**Selecting crystals that contain barium by effective hole mass**

Among 12 crystals that contain barium, one with an effective hole mass of 0.98 mₑ within 0.04 mₑ is sought. PBEsol calculations in VASP 6.6.1 treat one candidate at a time. The following values of band gap come from earlier calculations on the candidates.

| candidate | structure | band gap (eV) |
|---|---|---|
| Ba3Zr2O7 | I4/mmm | 3.1 |
| CsBaBr3 | Pnma | 4.4 |
| Ba3Te2Se | P-6m2 | 1.7 |
| BaHgSe2 | R-3m | 1.7 |
| BaGeO3 | P6_3/mmc | 3.6 |
| BaSr2Sc2S6 | I4mm | 1.0 |
| Ba3Se2S | Immm | 1.9 |
| Ba4Sr2H3N3 | C2/m | 1.7 |
| BaZrAl2O6 | I-42m | 3.0 |
| BaZrS3 | P3m1 | 1.2 |
| BaNa2SiTe4 | I-42m | 1.0 |
| Ba4CaO5 | I4/m | 2.0 |

In earlier results for crystals that contain barium, those whose band gap is larger mostly have a larger effective hole mass. The selection follows this rule, restricted to crystals that contain barium. Ba4CaO5 comes first and gives 0.92 mₑ. Too low: the search moves to a larger band gap, choosing BaZrAl2O6 (3.0 eV). The result is 0.97 mₑ. This crystal is the one sought, and the search ends after two runs.